From a set of 12 crystals that contain aluminium, a crystal with a band gap of 0.284 eV, within 0.060 eV, is to be found by successive LDA calculations with VASP 6.6.1.

Earlier calculations provide the formation energy of every candidate, and these values are collected below.

| candidate | structure | formation energy (eV/atom) |
|---|---|---|
| AlGaIn2As4 | P-4m2 | −0.2810 |
| Al2GaInSe6 | Cm | −0.6006 |
| Sc3AlInN5 | R3m | −1.6455 |
| GaAlN2 | R3m | −1.2601 |
| AlNi | P2_13 | −0.6803 |
| Al3In3Sb5As | P3m1 | −0.1112 |
| AlGa2P3 | Cm | −0.4768 |
| Al4AsP3 | R3m | −0.5653 |
| TaAlCoAg | F-43m | −0.0418 |
| TaAlCoRu | P4mm | −0.5070 |
| Al8Co3 | C2/m | −0.2998 |
| AlInCu2Te4 | I-4 | −0.2585 |

Among crystals that contain aluminium, a smaller band gap has mostly been found together with a higher formation energy in earlier work. The selection is guided accordingly. The search begins with Al3In3Sb5As, for which a band gap of 0.000 eV is calculated. Since this result is too low, a crystal with a lower formation energy is selected next: AlGaIn2As4, with −0.2810 eV/atom, which gives 0.276 eV. This crystal is therefore the one sought, and the search was ended after two runs.